**Finding the right strain along [1-100] under uniaxial stress for the uniaxial stress of NbS (NiAs type)**

In this part we want to find the strain along [1-100] under uniaxial stress at which the uniaxial stress of NbS (NiAs type) reaches 5.7 GPa, within 0.6 GPa. To answer this we ran calculations with HSE06 in the unnamed code. The calculations could be done at -3, -1.5, +1.5 and +3 % only.

The run at -3 % comes out at -5.8 GPa.

Since more stretching needs more tensile stress and our value was too low, it made sense to try -1.5 % next. That run gave -2.7 GPa.

A straight line through the last two runs reaches the target at about +2.6 %. The nearest setting we can use is +3 %, and it gives 5.9 GPa.

We stopped here, since this result is within the tolerance. In total the search took three runs.